Which biaxial strain in the (010) plane brings the effective electron mass of MgWO4 (P2/c) to 1.71 mₑ, within 0.03 mₑ? The answer is sought with PBEsol in VASP 6.6.1. Calculations are available only at the following settings: -3, -2, -1 and 0 %.

At -1 %, the result is 2.02 mₑ. This is too high, and one run does not show which way to go. A second run at -2 % gives 1.84 mₑ. Drawing a straight line through the last two results puts the target near -2.7 %. At the nearest setting, -3 %, the result is 1.70 mₑ. This lies within the tolerance of the target, so the search ends after three runs.

For reference, the runs are repeated below in the sequence in which they were performed.

| strain (%) | electron mass (mₑ) |
|---|---|
| -1 | 2.02 |
| -2 | 1.84 |
| -3 | 1.70 |